Determination of the biaxial strain in the (0001) plane at which GeBi4Te7 (P-3m1) attains a prescribed density

The question addressed here is which biaxial strain in the (0001) plane yields a density of 7.53 g/cm³ for GeBi4Te7 (P-3m1), within 0.01 g/cm³. It is answered by rev-vdW-DF2 calculations in Quantum ESPRESSO. Only the settings -1, -0.5, 0, +0.5 and +1 % could be sampled in the runs.

Starting at 0 %, the calculation yields 7.48 g/cm³.
Because stretching a crystal usually lowers its density, and the current value is too low, the search was moved to −1 %. There, 7.56 g/cm³ was obtained.
A straight line through the last two results reaches the target at about −0.63 %. The nearest available setting, −0.5 %, gives 7.53 g/cm³.
Since the deviation from 7.53 g/cm³ is within the tolerance, this setting was accepted and the search was terminated after three runs.